# Progress report: pressure and the volume per atom of Nb2WC3 (P-3m1)

I am looking for the pressure at which the volume per atom of Nb2WC3 (P-3m1) comes to 10.90 Å³ (within 0.02 Å³), using PBE in VASP 6.6.1. I have set up calculations at 0, 2.5, 5, 7.5 and 10 GPa only. Settings between these values are not possible.

At 0 GPa I get 10.99 Å³. The value so far was too high. Since pressure lowers the volume per atom, I moved to 2.5 GPa, on the side this points to, and obtained 10.90 Å³. This is within the tolerance, so I stopped the search after two runs.